For Al4Sb3As (R3m), we seek the biaxial strain in the (0001) plane that yields a density of 4.09 g/cm³ to within 0.01 g/cm³, by means of PBEsol calculations in the unnamed code. The search is restricted to the discrete settings 0, +1, +2 and +3 %.

The first calculation, at 0 %, gives 4.13 g/cm³. The present value is too high. Because stretching a crystal usually lowers its density, the appropriate next setting is +2 %, and this yields 4.01 g/cm³. A linear estimate from the two latest runs gives approximately +0.7 %. Running at the nearest available setting, +1 %, yields 4.07 g/cm³. Neither of the neighbouring settings 0 % and +1 % reproduces 4.09 g/cm³ within the tolerance, although their results lie on either side of it. The closest value, 4.07 g/cm³, is that of +1 %. A linear estimate between the two places the target at about +0.7 %.

For reference, the complete set of runs is given below in order of execution.

```
strain (%)	density (g/cm³)
0	4.13
2	4.01
1	4.07
```